Picking out one of the crystals that contain manganese by its density of states near the Fermi level

Goal: find a crystal among 13 crystals that contain manganese with a density of states near the Fermi level of 0.80 states/eV per atom ± 0.03 states/eV per atom. Each candidate gets its own PBEsol run in CP2K. These runs start from structures that PBE had already relaxed.

For reference, the mean atomic mass of each candidate, known beforehand:

```json
[
  {"candidate": "MnFe2Pt3", "structure": "P4/mmm", "mean atomic mass (u)": 125.3},
  {"candidate": "Mn2ZnNi", "structure": "P4/mmm", "mean atomic mass (u)": 58.5},
  {"candidate": "MnPt3", "structure": "Cu3Au type", "mean atomic mass (u)": 160.0},
  {"candidate": "TiMnN", "structure": "I-4m2", "mean atomic mass (u)": 38.9},
  {"candidate": "Y2MnAlO6", "structure": "R-3", "mean atomic mass (u)": 35.6},
  {"candidate": "MnAlFeSb", "structure": "P2_1", "mean atomic mass (u)": 64.9},
  {"candidate": "NbMnN", "structure": "I-4m2", "mean atomic mass (u)": 54.0},
  {"candidate": "MnCu2SnS4", "structure": "I-42m", "mean atomic mass (u)": 53.6},
  {"candidate": "MnFe4Co3Pt2", "structure": "Pm", "mean atomic mass (u)": 84.5},
  {"candidate": "La2MnAlO6", "structure": "R-3", "mean atomic mass (u)": 45.6},
  {"candidate": "Sc2MnBiO6", "structure": "R3", "mean atomic mass (u)": 45.0},
  {"candidate": "MnCrB8", "structure": "C2/m", "mean atomic mass (u)": 19.3},
  {"candidate": "Ti3Mn", "structure": "Cmmm", "mean atomic mass (u)": 49.6}
]
```

Past results on crystals that contain manganese point one way. A higher mean atomic mass usually comes with a higher density of states near the Fermi level, and that helps decide what to try. The first run is for Sc2MnBiO6: 0.39 states/eV per atom. That's too low, so next is a crystal with a higher mean atomic mass: MnFe4Co3Pt2, at 84.5 u. It gives 0.58 states/eV per atom. The last two results, joined by a straight line, point to a mean atomic mass of about 130.2 u. Among the candidates left, MnFe2Pt3 is nearest, with 125.3 u, and gives 0.66 states/eV per atom. The result is below the target, so the next candidate should have a higher mean atomic mass. MnPt3 has 160.0 u and comes out at 0.80 states/eV per atom. That matches the target of 0.80 states/eV per atom, and the search is done after four runs.